At what biaxial strain in its plane does the band gap of WMoTeS3 (single layer) reach 1.156 eV, to within 0.030 eV? We answer this with calculations using optB88-vdW in CP2K. The crystal structures had been relaxed with r2SCAN before these calculations were carried out. The runs are restricted to 0, +0.8, +1.6 and +3.2 %, and no other settings can be used.

A first run at 0 % yields 1.289 eV. At the extreme setting the value is too high. With no setting further out to try, the search has to continue on the opposite side, and +1.6 % is the next candidate. Its result is 1.013 eV. A straight line through the last two runs reaches the target at about +0.77 %. The nearest available setting is +0.8 %, which gives 1.154 eV. That is within the tolerance, so the search finishes after three runs.